r2SCAN calculations in GPAW 26.7.0 are run on 15 crystals of space group P3m1 that contain sulfur, one at a time, until one shows an elastic constant C13 of 35.88 GPa within 0.70 GPa. The volume per atom of every candidate is known from earlier calculations and listed below.

| candidate | volume per atom (Å³) |
|---|---|
| Zn2Hg2SeS3 | 23.4 |
| ZnHgSeS | 24.3 |
| Hg3TeS2 | 29.3 |
| Cd4TeSeS2 | 28.4 |
| Cd3HgSeS3 | 26.4 |
| Pb4TeSeS2 | 37.2 |
| Pb3TeSeS | 30.1 |
| Zn3HgSeS3 | 21.7 |
| MgHg2S3 | 25.1 |
| Sn3TeSeS | 28.3 |
| ZnCdHgS3 | 23.6 |
| Zn2Cd2SeS3 | 23.0 |
| MgZn2S3 | 20.5 |
| Zn3HgSe2S2 | 22.6 |
| Hg3TeSeS | 30.5 |

In earlier results on crystals of space group P3m1 that contain sulfur, the elastic constant C13 was mostly lower for those with a larger volume per atom. This trend guides the choice. We begin with Zn3HgSe2S2. Its elastic constant C13 comes out as 41.50 GPa. The result lies above the target. A crystal with a larger volume per atom comes next, MgHg2S3 (25.1 Å³), and gives 41.64 GPa. The result for MgHg2S3 moved away from the target, against the rule of thumb, so the volume per atom is not all that counts. The search continues. To bring the value down, the next choice has a larger volume per atom: Hg3TeS2, with 29.3 Å³, giving 35.61 GPa. That matches the target of 35.88 GPa, and the search among the crystals stops here.